Finding the shear strain between [1-100] and [11-20] at which BP (wurtzite) reaches a target minimum direct gap

The task is set for BP (wurtzite). At which shear strain between [1-100] and [11-20] does its minimum direct gap come to 2.675 eV, within 0.050 eV? Calculations with HSE06 in VASP 6.6.1 are used to answer this. Available settings: 0, +2.25, +4.5 and +6.75 %. No other settings can be run.

The search is started at 0 %. The result is 3.636 eV. Too high a value was returned by the first run. That run had been made at an extreme setting. For this reason the remaining candidates all lie on one side, and +4.5 % is taken next. The result is 3.017 eV.

From a linear estimate, the target is expected near +7.0 %. So +6.75 % is used, as the closest setting. The result is 2.650 eV. The result is close enough to 2.675 eV, and the search is complete.